At what biaxial strain in the (100) plane does Sc2AlGa (Cmmm) have a volume per atom of 19.45 Å³, within 0.04 Å³? This is determined by calculation, using PBE in VASP. The settings that can be calculated are 0, +0.8, +1.6 and +2.4 %. Values in between cannot be run.

We began at +1.6 %, which gives 19.56 Å³. With the current result too high, the search moves to 0 %, because stretching a crystal usually gives it more volume. The new value is 19.20 Å³. A straight line through the last two runs reaches the target at about +1.11 %. The nearest available setting is +0.8 %, which gives 19.38 Å³. No setting meets the tolerance. The target of 19.45 Å³ lies between the results for +0.8 % and +1.6 %, which are neighbouring settings, but neither is close enough. The nearer is +0.8 %, at 19.38 Å³. A straight line between the two results reaches the target at about +1.11 %.